Finding a crystal with a target effective hole mass among crystals that contain hafnium

The task is to pick, from 10 crystals that contain hafnium, a crystal whose effective hole mass is 2.040 mₑ, within 0.070 mₑ. The effective hole mass is computed with mBJ in VASP 6.6.1, one candidate after another. The atomic positions and cell shapes were taken from a prior LDA relaxation.

The band gap values below come from earlier calculations, one for each candidate.

| candidate | structure | band gap (eV) |
|---|---|---|
| Hf3GeSn4N8 | Pm | 1.663 |
| HfHg2Se4 | I-4 | 1.612 |
| SrCaHf2O6 | I-42m | 5.852 |
| HfGe3Sn4N8 | Pm | 1.247 |
| HfTiPb2O6 | P4mm | 2.331 |
| Hf5SiN8 | I-4 | 2.615 |
| Hf2SiGeO8 | C2/m | 3.552 |
| Li2HfMoO6 | R-3 | 2.987 |
| HfTiPb2O6 | I4/m | 2.778 |
| ZrHfTiO6 | P3m1 | 3.250 |

Among crystals that contain hafnium, the earlier results show a trend: a larger band gap mostly comes with a larger effective hole mass. This tells us where to look.

The first candidate is HfGe3Sn4N8, with an effective hole mass of 0.552 mₑ. Since the result is too low, I moved to a crystal with a larger band gap, namely HfTiPb2O6 (P4mm) (2.331 eV), which gives 0.594 mₑ. That is too low, so the next candidate should have a larger band gap: ZrHfTiO6, with 3.250 eV. It gives 0.772 mₑ. This is too low. Going to a larger band gap leads to Hf2SiGeO8, at 3.552 eV, which gives 2.034 mₑ. That is within tolerance, so this crystal is the answer to the search.